The search covers 14 crystals of three elements. Goal: a volume per atom of 25.5 Å³, within 0.7 Å³. Each candidate is run separately with MACE-MPA-0 in MACE. Already at hand is the mean atomic mass of every candidate:

| candidate | mean atomic mass (u) |
|---|---|
| MgCd4S5 (R3m) | 63 |
| LaNi2As2 (I4/mmm) | 81 |
| MoSiGe (Cmmm) | 66 |
| TaNbC2 (P-6) | 74 |
| ZrZnIr4 (F-43m) | 154 |
| GeSn8C (Imm2) | 103 |
| Mg3B2Se6 (Pnnm) | 52 |
| DyPtBi (half-Heusler) | 189 |
| In5As4P (Cm) | 90 |
| Al3AsN2 (Cmc2_1) | 31 |
| Li7MnAs4 (P-42m) | 34 |
| Co5Si3Ge2 (P2/m) | 52 |
| Ca5ZnO6 (P2/m) | 30 |
| Nb4CrN5 (R-3m) | 49 |

Earlier results for crystals of three elements show that a higher mean atomic mass mostly goes with a larger volume per atom. This guides the choice.

Starting with Co5Si3Ge2 gives 11.1 Å³.

The last result is below the target, so the search moves to a higher mean atomic mass. ZrZnIr4, with 154 u, gives 16.4 Å³.

Too low. A crystal with a higher mean atomic mass comes next: DyPtBi, at 189 u. It gives 25.3 Å³.

The search ends here, after three runs. This crystal is the one sought.